### Progress on finding the biaxial strain in the (010) plane that gives MgZnO2 (Pmmn) the wanted volume per atom

The question for this part of the work was at what biaxial strain in the (010) plane the volume per atom of MgZnO2 (Pmmn) comes to 9.053 Å³, within 0.020 Å³. We answered it with rigid-ion Morse calculations in LAMMPS. Only the settings -2, -1, 0, +1 and +2 % were available for runs, and no values between them have been computed.

A first run at 0 % yielded 9.288 Å³. The value obtained so far was too high, and since stretching a crystal usually gives it more volume, the search moved to -2 %, which gave 9.065 Å³. That is close enough to the target of 9.053 Å³, and no further runs were needed.